We search 13 crystals that contain tantalum for one whose density of states near the Fermi level equals 0.342 states/eV per atom within 0.020 states/eV per atom. Each candidate requires a calculation with LDA, carried out in GPAW. The calculations use structures that had previously been relaxed with rev-vdW-DF2. The table below lists the candidates together with their mean atomic mass, which is already known.

| candidate | mean atomic mass (u) |
|---|---|
| TaWS4 (P-6m2) | 82 |
| TaSnSe4 (P2/m) | 103 |
| HfTaSe2S2 (P-6m2) | 97 |
| TaSi4Ge2C3 (P3m1) | 47 |
| TaMoSe4 (P-6m2) | 99 |
| TaReTe4 (P-6m2) | 146 |
| TaMoO4 (Pm) | 57 |
| TaFeTe4 (P-6m2) | 125 |
| TaGe2SbTe5 (P3m1) | 121 |
| HfTaTe4 (P2/m) | 145 |
| TaWSe2S2 (P-6m2) | 98 |
| TaBiTe4 (P-6m2) | 150 |
| TaSnTe4 (P-6m2) | 135 |

The choice is guided by earlier results for crystals that contain tantalum, which show that those with a higher mean atomic mass mostly have a higher density of states near the Fermi level.

We begin with HfTaSe2S2, which gives 0.550 states/eV per atom. The value is above the target, which points to a lower mean atomic mass. Accordingly, TaMoO4 (mean atomic mass 57 u) is calculated and gives 0.299 states/eV per atom. This is too low, so a crystal with a higher mean atomic mass is chosen next: TaWS4, with a mean atomic mass of 82 u. It gives 0.396 states/eV per atom. In total, three runs were carried out. Their results, like the rule used to choose candidates, indicate that the wanted crystal should have a mean atomic mass between 57 u and 82 u. Since no untried candidate lies within these bounds, the search stops at this point. The nearest value obtained was 0.299 states/eV per atom, for TaMoO4.